## A worked search: band gap across crystals with the wurtzite structure

Which of 15 crystals with the wurtzite structure has a band gap of 3.2 eV, to within 0.1 eV? We calculate the band gap for one candidate at a time, using LDA in FLEUR. Before these calculations, the crystal structures were relaxed with a different method, r2SCAN.

We can make use of the mean atomic mass, which is known for every candidate and given in this table.

| candidate | mean atomic mass (u) |
|---|---|
| InP | 72.90 |
| GeSn | 95.67 |
| GeC | 42.32 |
| MgTe | 75.95 |
| AlP | 28.98 |
| LaN | 76.46 |
| AlSb | 74.37 |
| AlAs | 50.95 |
| GaP | 50.35 |
| HgS | 116.33 |
| InAs | 94.87 |
| MgS | 28.18 |
| BeSe | 43.99 |
| CdSe | 95.69 |
| ZnTe | 96.49 |

A helpful pattern from earlier results on crystals with the wurtzite structure is that a higher mean atomic mass usually comes with a smaller band gap. We follow it when choosing.

We begin with AlP, which gives a band gap of 1.8 eV. We are below the target, so we go to MgS, whose mean atomic mass is lower at 28.18 u. This gives 3.2 eV. That falls within the tolerance, so the search among the crystals is complete.